Using PBEsol in VASP 6.6.1, the formation energy is calculated for candidates from 16 crystals of three elements in turn until one lies within 0.100 eV/atom of −2.612 eV/atom.

The table lists the mean nearest-neighbour distance of each candidate, taken from earlier calculations.

```
candidate              mean nearest-neighbour distance (Å)
Ga4SbAs5 (I-4)                                       2.496
EuAg3Hg2 (Cmmm)                                      2.885
Ta2AgRu (I4/mmm)                                     2.819
MgSc2O4 (R3m)                                        2.015
CaInGe (P-62m)                                       2.890
LiVO2 (R-3m)                                         2.008
CaMgO2 (R-3m)                                        2.219
TaMoN (I-4m2)                                        2.120
NbFeSb (half-Heusler)                                2.550
NaLaS2 (R-3m)                                        2.890
Mg3VN3 (Cmcm)                                        1.951
Cu3AuSn4 (Pmma)                                      2.638
Ag2PbTe3 (Cc)                                        2.745
ScPdSn (half-Heusler)                                2.739
InCu9Sn2 (P2)                                        2.571
SrMoO4 (I4_1/a)                                      1.908
```

Among crystals of three elements, a larger mean nearest-neighbour distance has mostly gone with a higher formation energy in earlier results. The choice of candidates follows this trend. For the first candidate, EuAg3Hg2, the formation energy comes out as −0.215 eV/atom. The value exceeds the target, so the search moves to a smaller mean nearest-neighbour distance. TaMoN, at 2.120 Å, gives −0.776 eV/atom. Above target. Next is SrMoO4, chosen for its smaller mean nearest-neighbour distance (1.908 Å), with the result −2.642 eV/atom. This is within the tolerance. The search ends after three runs with this crystal.